## Zn2SnO4 (Pbam): solving for the biaxial strain in the (001) plane that yields a given minimum direct gap

Goal of this workflow: a minimum direct gap of 1.37 eV (within 0.01 eV) for Zn2SnO4 (Pbam), reached by adjusting the biaxial strain in the (001) plane. Each run is a PBE+D3(BJ) calculation in Quantum ESPRESSO. Structure relaxation was done in an earlier step, using r2SCAN. Only the following settings are available for runs: -0.5, 0, +0.5 and +1 %.

We start at -0.5 % and get 1.46 eV. With the first run at the end of the range already too high, every remaining candidate lies on one side. The workflow picks 0 % and obtains 1.43 eV. Drawing a straight line through the last two points puts the target near +1.00 %. We run at +1 %, the closest setting we can use, and get 1.36 eV. The result falls within the tolerance, which completes the search.